# Finding the biaxial strain in the (001) plane that gives Ba2SrTi3O9 (Cm) the wanted volume per atom

At which biaxial strain in the (001) plane does Ba2SrTi3O9 (Cm) have a volume per atom of 12.47 Å³? We accept a deviation of 0.02 Å³. The calculations use PBEsol in GPAW 26.7.0. You can run the calculation at 0, +0.75, +1.5 and +2.25 %, but at no other setting.

We start at +1.5 %. The result is 12.69 Å³. The current value is too high. Because stretching a crystal usually gives it more volume, the next setting is 0 %. This run gives 12.46 Å³. We are close enough to 12.47 Å³ now, so we stop. In total we made two runs.